## Search over the share of Mo replaced by Ta for a target Poisson's ratio in Mo (bcc)

The target is a Poisson's ratio of 0.259 ± 0.006 for Mo (bcc). The share of Mo replaced by Ta is varied and each setting is evaluated with PET-MAD-S 1.6 in UPET. Calculations are available only at the following settings: 0, 25, 50, 75 and 100 %.

The first run, at 50 %, gives 0.317. The result is above the target. A single run does not indicate the direction, so 25 % is tested next, giving 0.289.

The step went the right way but fell short. A run further on, at 0 %, yields 0.255. This agrees with the target within the tolerance. The search ends after three runs.